Tuning the lattice parameter a of Al3O4 (Imma) by pressure

The question addressed here is at which pressure the lattice parameter a of Al3O4 (Imma) comes to 5.5504 Å within 0.0030 Å. Calculations with PBE in the unnamed code provide the answer. Calculations are available only at the settings 0, 1.5, 3 and 6 GPa.

The opening run is made at 3 GPa and gives 5.5339 Å.
It is known that pressure usually shortens the lattice parameters. As the result so far is too low, the search moves to 0 GPa, where the value is 5.5695 Å.
By a linear estimate through the last two points, the target lies at about 1.6 GPa. The next run therefore uses 1.5 GPa and gives 5.5515 Å.
The target of 5.5504 Å is thereby met within the tolerance, and the search ends after three runs.